For Sn4SeS7 (Cm) we are looking for the strain along [001] under uniaxial stress that gives a transverse strain of −0.63 %, with a tolerance of 0.06 %. The calculations use PBE+D3(BJ) in VASP. Keep in mind that runs are possible only at -2, -1, +1 and +2 %, and at no other setting.

The first run is at −2 %, and it gives 0.58 %. The value so far is too high. We know that a crystal that is stretched in one direction usually shrinks across it, so the next setting should be on the side this points to. That is +1 %, and it gives −0.28 %. A straight line through the last two runs reaches the target at about +2.2 %. The nearest setting we can use is +2 %, and it gives −0.60 %. This is close enough to −0.63 %, and we can stop after three runs.

Every run mentioned so far appears in the table below, earliest first.

| strain (%) | transverse strain (%) |
|---|---|
| −2 | 0.58 |
| 1 | −0.28 |
| 2 | −0.60 |